How I found the biaxial strain in the (0001) plane for a chosen mean nearest-neighbour distance in Pd3Pt3Si2Ge (P-62m)

To find the biaxial strain in the (0001) plane that brings the mean nearest-neighbour distance of Pd3Pt3Si2Ge (P-62m) to 2.4626 Å (within 0.0020 Å), I ran a series of r2SCAN calculations in VASP 6.6.1. Keep in mind that I can only compute at 0, +1.2, +2.4 and +3.6 %.

First I tried 0 %. That gives 2.4480 Å. The current value is too low. I went to +1.2 % because stretching a crystal usually moves its atoms apart, and that run returned 2.4627 Å.

This is close enough to 2.4626 Å, so no further runs were needed. I'd expect exactly 2.4626 Å at around +1.19 %, interpolating between the runs.